Among 17 crystals that contain magnesium, we look for a longitudinal speed of sound of 6.660 km/s within 0.100 km/s. Candidates are run one after another with SevenNet-l3i5+D3(BJ) in SevenNet. From earlier calculations, the mean nearest-neighbour distance of every candidate is already known:

| candidate | structure | mean nearest-neighbour distance (Å) |
|---|---|---|
| Mg2TiGeO6 | Cc | 1.824 |
| Mg2CdO3 | P2_1/m | 2.134 |
| Mg3ZnSi2Sn2O12 | P1 | 1.841 |
| MgZn2CdO4 | Pm | 2.006 |
| MgHgSe2 | P6_3mc | 2.606 |
| Li2MgSb2O7 | I4/mmm | 2.021 |
| MgSc2PbO6 | Imm2 | 2.053 |
| Mg3Bi2S2Cl8 | C2/m | 2.602 |
| MgCd3Te2Se2 | P3m1 | 2.698 |
| MgZnF4 | I4_1md | 2.009 |
| MgHgS2 | P3m1 | 2.473 |
| MgZnCdO3 | P2_1/m | 2.144 |
| Mg2SiCO6 | R32 | 1.559 |
| Mg3Cd3Se5S | P3m1 | 2.566 |
| Mg2Ga2O5 | P2_1/m | 1.876 |
| LaMg2TaO6 | C2/m | 2.012 |
| MgSiO3 | R3c | 1.816 |

Among crystals that contain magnesium, a larger mean nearest-neighbour distance has mostly gone with a lower longitudinal speed of sound in earlier results, and the search uses this as a guide. For MgZnF4, the first candidate, the result is 6.222 km/s. Too low. Moving to a smaller mean nearest-neighbour distance, we try Mg2Ga2O5 (1.876 Å) and get 6.407 km/s. The linear estimate from the last two results is a mean nearest-neighbour distance of about 1.694 Å. MgSiO3, with 1.816 Å, is nearest among those left and gives 9.929 km/s. Above target, so we choose a larger mean nearest-neighbour distance. Mg3ZnSi2Sn2O12 (1.841 Å) gives 6.001 km/s. Below target, so we choose a smaller mean nearest-neighbour distance. Mg2TiGeO6 (1.824 Å) gives 6.617 km/s. Here the search ends, since this is the crystal that was looked for.